The aim is to find the share of Ga replaced by In at which AlGa3O6 (R3) has a formation energy of -2.22 eV/atom, to within 0.01 eV/atom. The runs use PBEsol in Quantum ESPRESSO. The available settings are 0, 33.3, 66.7 and 100 %, and no others.

We start at 66.7 % and get -2.06 eV/atom.

The value is above the target. To see which way the setting acts, we try 100 % and get -1.98 eV/atom.

The last two runs, joined by a straight line, point to about 0 %. So the next run is at 0 %, the nearest setting available, and it gives -2.22 eV/atom.

Good enough. The search is finished.

Here are the runs from this text, listed in order.

| share replaced (%) | formation energy (eV/atom) |
|---|---|
| 66.7 | -2.06 |
| 100 | -1.98 |
| 0 | -2.22 |